The question is which of 11 crystals that contain silicon reaches a Debye temperature of 232.49 K within 20.00 K. Each candidate gets its own PET-MAD-S 1.6 calculation in UPET 0.3.1. Each candidate is listed with its mean atomic mass, known beforehand.

| candidate | structure | mean atomic mass (u) |
|---|---|---|
| Si4GeSn | C222 | 50.6 |
| Si9Ge2PbC12 | P3m1 | 31.2 |
| HgSiSbAs | I2_12_12_1 | 106.3 |
| ZrHf3SiCN2 | P1 | 86.9 |
| Hf2WMoSi4 | Pmm2 | 93.6 |
| PdPtSi2 | P2_1/m | 89.4 |
| Si3Ge2SnC2 | Cm | 46.5 |
| MoSiC2 | P-4m2 | 37.0 |
| Si3Ge | Fmm2 | 39.2 |
| Si4SnC5 | Cm | 29.1 |
| GeSiC2 | I-42d | 31.2 |

In earlier results for crystals that contain silicon, the mean atomic mass and the Debye temperature mostly move in opposite directions, with a higher mean atomic mass usually meaning a lower Debye temperature. This guides my choice.

I start with Si4GeSn, which gives 402.96 K. The result is too high. Next is PdPtSi2, whose mean atomic mass is higher at 89.4 u, and it gives 356.73 K. That is too high, so I take a crystal with a higher mean atomic mass: HgSiSbAs, with 106.3 u. It gives 226.18 K. The result is close enough to 232.49 K, which makes this the crystal I was after.